## Screening crystals of space group Pnma by band gap

We search 14 crystals of space group Pnma for a band gap of 4.53 eV, allowing 0.20 eV. One candidate at a time is calculated with r2SCAN+D3(BJ) in VASP. The following table gives the known mean atomic mass for every candidate.

\begin{tabular}{lr}
\hline
candidate & mean atomic mass (u) \\
\hline
MoF6 & 30 \\
CS2 & 25 \\
BiSCl & 92 \\
CO2 & 15 \\
SbSCl & 63 \\
Sb2Te3 & 125 \\
BiIO & 117 \\
In2Se3 & 93 \\
HgSe & 140 \\
MoSeS & 69 \\
As2Te3 & 107 \\
AsPO4 & 28 \\
MoTeSe & 101 \\
BiSeCl & 108 \\
\hline
\end{tabular}

For crystals of space group Pnma, earlier results link mean atomic mass and band gap: where the mean atomic mass is higher, the band gap is mostly smaller. This trend guides the choice. Starting with HgSe, the band gap comes out as 1.19 eV. Below the target: the next choice is MoSeS, with a lower mean atomic mass of 69 u, giving 1.01 eV. Against the rule of thumb, MoSeS moved the value away from the target. The mean atomic mass alone does not decide the outcome. To bring the value up, CO2 follows, whose mean atomic mass of 15 u is lower. Result: 7.26 eV. The linear estimate from the last two results places the target near a mean atomic mass of 39 u. The closest candidate left is MoF6 (30 u), which yields 4.42 eV. This crystal is the one sought, and the search ends.